At which biaxial strain in the (001) plane does the band gap of BaSrTi2O6 (P4/mmm) come to 4.046 eV, within 0.002 eV? I settle this with PBE0 calculations in the unnamed code. The geometries had been relaxed with PBEsol before I ran these calculations. The set of settings I can compute is fixed to -2, -1, 0, +1 and +2 %, and no other setting can be checked.

Run 1 is at +1 %. It gives 3.990 eV. The value is too low, but I do not yet know the direction. At −1 %, I obtain 4.049 eV. The target lies between the results at −1 % and +1 %, so I run at 0 %, which lies between them. It gives 4.045 eV. This is within the tolerance, so I stop here. Interpolating between the runs, I would expect exactly 4.046 eV at about −0.25 %.